Calculations with HSE06@PBE in GPAW 26.7.0 were run on one candidate at a time to find which of 9 films that contain gallium had an electron affinity of 4.25 eV, within 0.04 eV. These calculations started from structures that had already been relaxed with PBE.

The following values of band gap, one per candidate, came from earlier calculations.

```
candidate          crystal structure    film  band gap (eV)
Ga3InP4(11-20)                  P3m1   4.0 Å            2.7
AlGaInP3(010)                   Imm2   6.0 Å            1.1
Ga2InAsP2(100)                  Imm2   6.1 Å            1.1
Ga5InAs3P3(10-10)               P31m  12.0 Å            1.9
AlGaO3(100)                     C2/m   5.9 Å            4.7
Ga2Te3(010)                       Cc   6.4 Å            1.2
Ga2AsP(11-20)                   P3m1   5.9 Å            1.6
AlGa2SbAs2(010)                   Cm   4.2 Å            2.2
Al2Ga2PN3(110)                  Fmm2  11.9 Å            1.7
```

The choice was guided by earlier results for films that contain gallium: in most of them, a larger band gap came with a smaller electron affinity.

The search began with AlGa2SbAs2(010), whose electron affinity came out as 3.42 eV. The result was below the target, so the next candidate had a smaller band gap. This was AlGaInP3(010) (1.1 eV), which gave 4.65 eV. A straight line through the last two results gave about 1.5 eV for the band gap at the target. The candidate left closest to this was Ga2AsP(11-20), at 1.6 eV, and it gave 4.27 eV. Ga2AsP(11-20) met the target with 4.27 eV, after three runs.